The aim of this part of the work was to locate the biaxial strain in its plane for which the film height of NiSe (single layer) equals 2.49 Å within a tolerance of 0.01 Å. The calculations were carried out with PBE in VASP 6.6.1. Since runs are possible only at 0, +1, +2 and +4 %, the answer is restricted to these values.

We began at 0 %, where the calculation yields 2.60 Å. With the first run at the edge of the range giving too high a value, the search could continue in one direction only, and the run at +1 % then gave 2.54 Å. A straight line through the last two results reaches the target at about +1.8 %. The nearest available setting is +2 %, which gives 2.49 Å. This is close enough to the target of 2.49 Å to fall within the tolerance, which ended the search.